Screening crystals that contain oxygen for a wanted mean nearest-neighbour distance

Which of 10 crystals that contain oxygen has a mean nearest-neighbour distance of 2.04 Å, within 0.01 Å? To answer this, candidates are calculated one after another with LDA in VASP. The candidates and their known mean atomic masses are listed in the table.

```
candidate	mean atomic mass (u)
Ba2LaRu3O9 (P-3m1)	57.38
GaInO3 (R32)	46.51
TiIn2NiO6 (P-6m2)	43.22
EuTi2PbO6 (I-42m)	55.09
LaTaO4 (P2/c)	63.98
NaLiTaNbO6 (R3)	39.98
CeO2 (rutile)	57.37
LaGaO3 (R-3c)	51.33
SrHfO3 (P4/mbm)	62.82
BaTi2PbO6 (I4mm)	53.63
```

Among crystals that contain oxygen, a higher mean atomic mass has mostly come with a larger mean nearest-neighbour distance in earlier results. The search used this to decide which candidate to try.

For the first candidate, GaInO3, the result is 2.01 Å. Since the value is too low, the next candidate is LaGaO3, with a higher mean atomic mass of 51.33 u. Its result is 2.04 Å. This crystal meets the target within the tolerance, which ended the search after two runs.